The search asks which of 10 crystals that contain bismuth has a minimum direct gap of 1.974 eV, within 0.060 eV. The minimum direct gap is calculated with r2SCAN+rVV10 in the unnamed code, one candidate at a time. Each candidate's mean atomic mass was already known, and these values are collected below.

```
candidate          mean atomic mass (u)
NbPb2BiO6 (Pmm2)                  81.23
TaSn2BiO6 (Pmm2)                  72.33
GeBi3SbTe7 (P3m1)                142.88
Ge2BiSbTe5 (R3m)                 123.78
Bi4TeSO4 (Cmmm)                  105.96
LaBiSe2O (P4/nmm)                104.37
LiMoBiO6 (Imma)                   45.32
GeBiSbTe4 (R-3m)                 130.54
Sc2TaBiO8 (I-4)                   50.65
PbBiClO2 (Cmcm)                   96.73
```

The choice of candidates followed a trend seen in earlier results for crystals that contain bismuth, where a higher mean atomic mass mostly comes with a smaller minimum direct gap.

For GeBiSbTe4, the first crystal tried, the result is 0.606 eV. The result is too low. A crystal with a lower mean atomic mass is chosen next, namely TaSn2BiO6, with 72.33 u, and the calculation gives 2.000 eV. With this the search ended, since this crystal meets the target of 1.974 eV, after two runs in total.